The question was at which share of Zn replaced by Cu the volume per atom of Zn4SiSn3P8 (C2) would come to 20.17 Å³, with a tolerance of 0.08 Å³. Calculations with PBEsol in VASP were used to answer it. Only the settings 0, 25, 50, 75 and 100 % were accessible to the calculations.

We started at 100 %, which gave 19.87 Å³. The opening run sat at one end of the range of settings, and its result was too low. That left settings on one side only, and the run at 50 % that followed gave 20.58 Å³.

Drawing a straight line through the last two results gave about 79 % for the target. The run at 75 %, the nearest possible setting, gave 20.22 Å³. With this result inside the tolerance, the search was complete after three runs.